Finding the share of Ga replaced by In that gives GaS (R-3m) a desired volume per atom

Suppose we need the volume per atom of GaS (R-3m) to be 24.2 Å³, within 0.2 Å³. Calculations with rev-vdW-DF2 in VASP 6.6.1 tell us which share of Ga replaced by In achieves this. Calculations are available only at the following settings: 0, 25, 50, 75 and 100 %.

We begin at 100 % and obtain 26.8 Å³.

Starting at the limit of the range, the first run gave too high a value. The remaining settings all lie on one side of it. Of these, 50 % comes next. Its run gives 24.2 Å³.

With that, the target is met within the tolerance, and the search ends.